**Lattice parameter c of TaAl2Ni (I4/mmm) as a function of pressure**

For TaAl2Ni (I4/mmm), the pressure is sought at which the lattice parameter c equals 7.7244 Å within 0.0050 Å. All runs use PBEsol in GPAW. Of all possible settings, only 0, 1.5, 3, 4.5 and 6 GPa are covered by calculations.

The first run, at 0 GPa, gives 7.8026 Å. The value so far is too high. Since pressure usually shortens the lattice parameters, the next setting is 3 GPa, on the side this points to. It gives 7.7482 Å. Drawing a straight line through the two latest results puts the target near 4.3 GPa. At 4.5 GPa, the nearest setting, the result is 7.7232 Å. Here the result is close enough to 7.7244 Å to fall within the tolerance, which ends the search.